The question is which biaxial strain in the (001) plane gives Ge2Sb2Te5 (Cm) a density of 5.992 g/cm³, within 0.020 g/cm³. Runs at several settings with PBE in VASP 6.6.1 answer it. For reference, the available settings are -2, -1, 0, +1 and +2 %, and no others.

A first run is made at -2 %. The result is 6.077 g/cm³.
The value so far is too high. Since stretching a crystal usually lowers its density, the next run moves to -1 %, which gives 5.984 g/cm³.
After two runs, the answer is -1 %, where the value is 5.984 g/cm³, in agreement with the target of 5.992 g/cm³.